### Finding the share of Te replaced by S that gives VMo3Te8 (Pm) a chosen formation energy

The task here is to find the share of Te replaced by S that brings the formation energy of VMo3Te8 (Pm) to -0.850 eV/atom, with a tolerance of 0.030 eV/atom. The answer comes from calculations with rVV10 using the unnamed code. Calculations are available only at the following settings: 0, 37.5, 50, 75 and 100 %.

The search begins at 50 %, where the result is -0.528 eV/atom. This is too high, and a single run does not show which way to go. So a second run is made at 75 %. It gives -0.708 eV/atom. If we draw a straight line through the last two results, it meets the target near 95 %. We run at 100 %, the closest setting available, and obtain -0.832 eV/atom. This is within the tolerance of the target, so the search ends here.